Using SevenNet-0 in SevenNet, we searched for the pressure that brings the change in volume per atom of NaI (rock salt) to -10.8 %, with a tolerance of 0.6 %. Only the settings 1, 2, 3 and 4 GPa were available for runs, and no values between them have been computed.

At 3 GPa, the first calculation returned -14.1 %. As the value fell short of the target and one point could not show the way, we added a run at 1 GPa, which returned -5.9 %.

A linear estimate from the latest two points places the target at roughly 2.2 GPa, and the run at the nearest setting, 2 GPa, returned -10.5 %. That is close enough to the target of -10.8 %, and no further runs were needed.